Task: find which of 16 crystals that contain silicon has a formation energy of -2.661 eV/atom, within 0.100 eV/atom. Formation energy calculated one candidate at a time with PBE+U in VASP. Volume per atom for each candidate, from earlier calculations:

| candidate | structure | volume per atom (Å³) |
|---|---|---|
| Sr2FeSi2O7 | P-42_1m | 14.60 |
| Gd3Al3SiB2 | P6_3/mmc | 18.58 |
| EuW4Si2 | Pnnm | 18.84 |
| CaGd2Au7Si4 | Pnnm | 19.41 |
| GdLu2Fe7Si2 | P6_3/mmc | 14.87 |
| LiFeSi2O6 | C2/c | 10.83 |
| BaNi2Si2O7 | Cmcm | 13.88 |
| BaEuCuSi3 | Fddd | 23.75 |
| Ca2NiSi2O7 | P-42_1m | 13.08 |
| LiEuPdSi2 | P4/nmm | 19.45 |
| Gd2ErFeSi3 | Cmcm | 19.99 |
| Gd2Si2O7 | C2/m | 13.83 |
| EuAu5Si3 | Cmcm | 20.17 |
| GdPdSi3 | P2/m | 18.27 |
| Gd2PdIrSi2 | Pmc2_1 | 19.08 |
| Eu2Ru5Si9 | I4/mmm | 15.31 |

The choice of candidates relies on earlier results for crystals that contain silicon, in which a larger volume per atom has mostly come with a higher formation energy.

1. The first candidate, LiEuPdSi2, gives -0.477 eV/atom.
2. Above target, so smaller volume per atom next: BaNi2Si2O7, volume per atom 13.88 Å³, gives -2.626 eV/atom.

Accepted as the crystal looked for. Total: two runs.